Calculations with PET-MAD-S 1.6 in UPET are performed on one candidate at a time to find which of 9 crystals of space group R3m that contain nitrogen has an elastic constant C11 of 177 GPa, within 10 GPa.

The following table lists the candidates together with their formation energy, taken from earlier calculations.

```
candidate   formation energy (eV/atom)
AlBSbN                          0.0626
HfTi4CN4                       −1.8076
ZnSnN2                         −0.0179
Al2GaIn2N5                     −0.7272
AlGa4As4N                      −0.3641
Ti4WC2N3                       −1.3133
Ti3Nb2V2N7                     −1.5183
BaSrBrN                        −1.5612
Y2Sc4InN7                      −1.7963
```

Among crystals of space group R3m that contain nitrogen, a higher formation energy has been found in earlier results to go mostly with a lower elastic constant C11, and the selection was guided accordingly.

A value of 418 GPa is found for the first candidate, Ti3Nb2V2N7. The value is too high, and AlGa4As4N, having a higher formation energy of −0.3641 eV/atom, is therefore examined. It gives 103 GPa. From a straight line through the last two points, the target is expected near a formation energy of −0.6352 eV/atom. Among those remaining, Al2GaIn2N5 (−0.7272 eV/atom) is nearest, and its calculation gives 303 GPa. After three runs, the search was concluded without a match. A formation energy between −0.7272 eV/atom and −0.3641 eV/atom is indicated for the sought crystal by the guiding rule and the data collected, but no untried candidate lies within that range. The nearest result was that of AlGa4As4N, 103 GPa.